Determination of the strain along [0001] under uniaxial stress that yields a target maximum zone-centre phonon frequency without LO shift in InAlN2 (P3m1)

Using MACE at the MACE-MPA-0 level, we search for the strain along [0001] under uniaxial stress at which the maximum zone-centre phonon frequency without LO shift of InAlN2 (P3m1) equals 700.8 cm⁻¹ within 0.8 cm⁻¹. Calculations could be carried out only at 0, +0.5, +1 and +1.5 %.

The search starts at 0 % and returns 706.3 cm⁻¹. A result that is too high at the outermost setting leaves only one direction open. The subsequent run therefore used +0.5 %, for which the value was 701.1 cm⁻¹. The value thus meets the target of 700.8 cm⁻¹ within the stated tolerance, and the search ends here after two runs.